Among 10 crystals of four elements, one with a minimum direct gap of 2.018 eV, within 0.080 eV, was sought by calculating candidates in sequence with GPAW 26.7.0 and PBEsol. Before these calculations, I relaxed the crystal structures with PBE. The following table gives the known mean atomic mass for every candidate.

| candidate | structure | mean atomic mass (u) |
|---|---|---|
| HfSi2PbO8 | I-4m2 | 47 |
| TaSn2BiO6 | Pmm2 | 72 |
| HfTiCd2O6 | R3 | 55 |
| Sc2ZrGeO7 | Cmc2_1 | 33 |
| Li2MgNb2O7 | I4/mmm | 28 |
| KVCu2Se4 | Ama2 | 67 |
| NaLiAs2F12 | R-3m | 25 |
| Ag6MoSiO8 | R3 | 56 |
| AlGa3As2P2 | Pmm2 | 56 |
| ZrHf2TiO8 | C222 | 52 |

For crystals of four elements, earlier results indicate that the minimum direct gap is mostly smaller where the mean atomic mass is higher. I chose the candidates accordingly.

1. I began with HfSi2PbO8, which gave 1.121 eV.
2. To bring the value up, I chose Sc2ZrGeO7, whose mean atomic mass is lower at 33 u. Its result was 1.811 eV.
3. From the last two results, a linear estimate pointed to a mean atomic mass of about 29 u. Among the remaining candidates, Li2MgNb2O7 was closest, with 28 u, and its result was 2.013 eV.

With this result inside the tolerance, this crystal is the one sought, found after three runs.